## Tuning the static permittivity of MgSn3O4 (Amm2) by changing the biaxial strain in the (001) plane

For MgSn3O4 (Amm2), we looked for the biaxial strain in the (001) plane at which the static permittivity was 15.6, give or take 0.1. We ran PBE+D3(BJ) in VASP at one setting after another. We could only run calculations at -0.8, 0, +0.8 and +1.6 %, so we limited the search to these settings.

As a starting point we chose 0 %. The result was 15.1. That was too low. To learn which way the value changed, we ran a second calculation at -0.8 %, which gave 14.7. Using a linear estimate from the last two runs, we expected the target at about +1.00 %. The run at +0.8 %, the nearest available setting, gave 15.6. This met the target of 15.6 within the tolerance, so we stopped.